Searching crystals of space group P4/mmm for a target maximum zone-centre phonon frequency without LO shift

I searched 11 crystals of space group P4/mmm for a maximum zone-centre phonon frequency without LO shift of 372 cm⁻¹, allowing 20 cm⁻¹ either way, calculating one candidate at a time with PW91 in SIESTA.

The table below lists the mean nearest-neighbour distance of each candidate, taken from earlier calculations.

```
candidate,mean nearest-neighbour distance (Å)
Al2NiCu,2.53
Zn2CoAg,2.56
HgSnS2,2.83
ScH2F,1.96
Sr2NbSnO6,2.21
ZnPd,2.67
LaPd2As2,2.74
ZnCdPt2,2.72
Sr2TiNbS6,2.59
CuIr,2.67
NbRu6Mo,2.72
```

In my earlier results for crystals of space group P4/mmm, those with a larger mean nearest-neighbour distance mostly have a lower maximum zone-centre phonon frequency without LO shift. I used this to guide the choice, but only within crystals of space group P4/mmm.

I started with ZnPd, whose maximum zone-centre phonon frequency without LO shift came out as 177 cm⁻¹. The result was below the target, so the next run was Al2NiCu, with its smaller mean nearest-neighbour distance of 2.53 Å. It gave 345 cm⁻¹. That is too low, so I moved to a crystal with a smaller mean nearest-neighbour distance: Sr2NbSnO6, at 2.21 Å. It gave 659 cm⁻¹. The search ended with no crystal found. From the rule I followed and the values collected so far, I expected the mean nearest-neighbour distance of the wanted crystal to fall between 2.21 Å and 2.53 Å. No candidate left untried has a mean nearest-neighbour distance in that interval. Of the crystals I did compute, Al2NiCu came closest, with 345 cm⁻¹.